The aim is to find the pressure at which the band gap of Li2NbBiO6 (R-3) comes to 1.36 eV, within 0.01 eV, using PBEsol calculations in SIESTA. All calculations start from structures relaxed with PBE. The accessible settings are limited to 0, 2, 4, 6 and 8 GPa, and no intermediate values can be run.

The search starts at 2 GPa, which gives 1.22 eV.

A second run at 4 GPa is needed, as the value is too low and one point does not show the direction. It gives 1.30 eV.

Using a straight line through the last two runs, the estimate is about 5.5 GPa. The nearest setting, 6 GPa, yields 1.36 eV.

This meets the target of 1.36 eV within the tolerance, and no further runs are needed after three runs.